Screening of crystals of space group I4/mmm for a target minimum direct gap

Calculations with PBEsol in FLEUR are used to find, among 13 crystals of space group I4/mmm, a crystal whose minimum direct gap equals 0.9 eV to within 0.1 eV. Only one candidate is calculated at a time. Structural relaxation was carried out with r2SCAN before the calculations reported here.

The following table gives the known mean atomic mass of each candidate.

```
candidate,mean atomic mass (u)
Sr4P2O,61.20
Sr4Sb2O,87.14
Ca2SiO4,24.61
SrCu2S2,55.77
Ti3Bi4O12,61.66
Sr4Bi2O,112.06
Sr2SiO4,38.19
K4Br2O,47.46
K2HgO2,62.16
Sr2ZrO4,47.21
BaO2,56.44
Sr4As2O,73.76
RbAgO,69.78
```

Earlier results for crystals of space group I4/mmm show that those with a higher mean atomic mass mostly have a smaller minimum direct gap. This was used to guide the choice of candidates.

Starting with Ti3Bi4O12, a value of 2.2 eV is obtained. As the value exceeds the target, a candidate with a higher mean atomic mass is chosen, namely Sr4Sb2O (87.14 u), which yields 1.1 eV. A crystal with a higher mean atomic mass is required because the result lies above the target. Sr4Bi2O, with a mean atomic mass of 112.06 u, is calculated next and gives 1.0 eV. This crystal is thus the one sought, and no further candidates were calculated. In total, three runs were made.